For LiNbO3 (R3c), the strain normal to the plane is to be brought to 1.90 %, within 0.20 %, by choosing the biaxial strain in the (0001) plane. Calculations with PET-MAD-S 1.6 in UPET at different settings settle the question. Calculations are available only at -3, -1.5, +1.5 and +3 %, so the answer has to be chosen from among these settings.

At −1.5 %, the first run gives a value of 0.84 %.

The result up to now is too low. It is known that a crystal that is stretched in a plane usually gets thinner across it, so the setting should be changed in that sense, and we therefore try −3 %, obtaining 1.79 %. Since this lies within the tolerance of the target value, we stop here, having made two runs in total.